### Selecting from films with (010) faces by minimum direct gap

The task is to find, among 8 films with (010) faces, a crystal whose minimum direct gap is 3.4 eV, to within 0.1 eV. Each candidate is calculated in turn with PBEsol in the unnamed plane-wave code.

Each candidate's mean nearest-neighbour distance has been calculated before, and the values are summarised below.

<table>
<tr><th>candidate</th><th>crystal structure</th><th>film</th><th>mean nearest-neighbour distance (Å)</th></tr>
<tr><td>SrCaCd4Sb4(010)</td><td>C2/m</td><td>9.4 Å</td><td>2.904</td></tr>
<tr><td>MgTa2O6(010)</td><td>Pmn2_1</td><td>11.0 Å</td><td>1.897</td></tr>
<tr><td>ScIn2Cu3O6(010)</td><td>C2/m</td><td>14.8 Å</td><td>1.890</td></tr>
<tr><td>TaNbO5(010)</td><td>P2_1/m</td><td>9.6 Å</td><td>1.878</td></tr>
<tr><td>TiO2(010)</td><td>Pnma</td><td>7.5 Å</td><td>1.809</td></tr>
<tr><td>Al2In2PN3(010)</td><td>Cm</td><td>8.8 Å</td><td>1.979</td></tr>
<tr><td>SrAgBiSe3(010)</td><td>P2_1/m</td><td>4.2 Å</td><td>2.670</td></tr>
<tr><td>Ag2Te(010)</td><td>P2_1/c</td><td>4.4 Å</td><td>2.708</td></tr>
</table>

In earlier results for films with (010) faces, the mean nearest-neighbour distance and the minimum direct gap have mostly moved in opposite directions, so that a larger mean nearest-neighbour distance usually means a smaller minimum direct gap. We follow this pattern when choosing the next candidate. Our first choice is Al2In2PN3(010), and its minimum direct gap turns out to be 0.9 eV. As the value falls short of the target, a crystal with a smaller mean nearest-neighbour distance is chosen next. This is TiO2(010), at 1.809 Å, and the result is 3.4 eV. That is close enough to 3.4 eV, and the search ends with this crystal.